We sought, among 11 crystals that contain oxygen, one with a band gap of 0.796 eV, within 0.100 eV. The band gap was calculated for one candidate at a time, using rVV10 in VASP 6.6.1. Values of the formation energy from earlier calculations are available for all candidates and are collected in the table below.

| candidate | formation energy (eV/atom) |
|---|---|
| Hf2SiGeO8 (I-4m2) | -3.0619 |
| SnO (Cmce) | -1.3483 |
| FeClO (Pmmn) | -1.0932 |
| ZnGe2SnO5 (P3m1) | -1.2844 |
| ZnGeSn2O4 (P4/nmm) | -1.3262 |
| CuGeO2 (P4/nmm) | -0.9018 |
| BaSiO3 (cubic perovskite) | -2.6731 |
| SrMoGeO6 (P312) | -2.3093 |
| TiSnPb2O6 (P4mm) | -2.0387 |
| CrMo3O12 (Pm) | -1.9890 |
| Sc2GaInO6 (R3) | -2.7635 |

Earlier results for crystals that contain oxygen show that those with a higher formation energy mostly have a smaller band gap, and this trend guided the choice of candidates.

The first candidate, ZnGe2SnO5, gives a band gap of 0.000 eV. With the value below the target, we turned to CrMo3O12, whose formation energy is lower at -1.9890 eV/atom, giving 1.028 eV. Being too high, the value calls for a higher formation energy. For SnO, with -1.3483 eV/atom, the result is 1.333 eV. The result for SnO moved away from the target, contrary to the rule of thumb, so the formation energy is evidently not the only factor. The search continues. Next, ZnGeSn2O4 was chosen for its higher formation energy of -1.3262 eV/atom, since the previous value was too high. It yields 0.823 eV. With this result within the tolerance, the crystal meets the target of 0.796 eV, and no further candidates were examined.